### The Debye temperature across crystals of three elements: a search for a set value

Among 14 crystals of three elements, one with a Debye temperature of 410.82 K to within 20.00 K is sought. Candidates are calculated one after another, using MACE-MPA-0+D3(BJ) in MACE.

The candidates and their mean nearest-neighbour distance, known from earlier calculations, are as follows.

```
candidate,structure,mean nearest-neighbour distance (Å)
NbBiO4,P2/c,2.010
ZrNiGe,half-Heusler,2.529
AlInS3,R32,2.441
Si3GeO8,P2/m,1.798
TiNiSn,half-Heusler,2.546
SrCaO2,P-3m1,2.477
ZnSiO3,Amm2,1.712
Y3Sc4N7,R-3m,2.309
Zn3Te2S,Cmc2_1,2.440
Zn3Be2O5,Imm2,1.767
BeHg4Te5,Imm2,2.667
Al5As3P2,R3m,2.402
GeSiC2,P-4m2,1.921
NaLiS2,P-6m2,2.427
```

Earlier results for crystals of three elements show that those with a larger mean nearest-neighbour distance mostly have a lower Debye temperature. This guides the choice of candidates.

The first calculation, for Si3GeO8, gives 1027.39 K.

Since the value exceeds the target, the search moves to a larger mean nearest-neighbour distance and takes BeHg4Te5 (2.667 Å). Its result is 145.61 K.

A straight line through the last two results places the target at a mean nearest-neighbour distance of about 2.406 Å. Of the remaining candidates, Al5As3P2 comes closest, at 2.402 Å, and gives 406.78 K.

The value is within the tolerance of the target, so this is the crystal that was looked for, and three runs were needed.